**Strain along [001] under uniaxial stress required for a target volume per atom in Si2GeO6 (C2)**

The question was at which strain along [001] under uniaxial stress the volume per atom of Si2GeO6 (C2) reached 12.86 Å³, within 0.01 Å³. It was answered with PW91 calculations in SIESTA 5.4.2. Runs were available for -2.4, -1.6, -0.8 and 0 %, and only for these.

The search began at -2.4 %, which gave 12.82 Å³. -1.6 % was run next and gave 12.86 Å³. It lay on the side indicated by physics, since stretching a crystal usually gives it more volume and the value so far had been too low. The result lay within the tolerance of the target, so no further runs were made.